Sought: the shear strain between [010] and [001] at which Fe5CoNi4 (C2/m) has a mean nearest-neighbour distance of 2.4940 Å, within 0.0030 Å. Calculations with PET-OMat-S in UPET. Runs are possible only at 0, +2.25, +4.5 and +6.75 %.

The first run, at +2.25 %, gives 2.4869 Å. Too low. One run does not show which way to go, so a second run at +6.75 %: 2.4426 Å. The step went the wrong way. Reversing to 0 % gives 2.4951 Å. The search is complete after three runs, as this result lies within tolerance.

All runs, in the order made:

| strain (%) | mean nearest-neighbour distance (Å) |
|---|---|
| 2.25 | 2.4869 |
| 6.75 | 2.4426 |
| 0 | 2.4951 |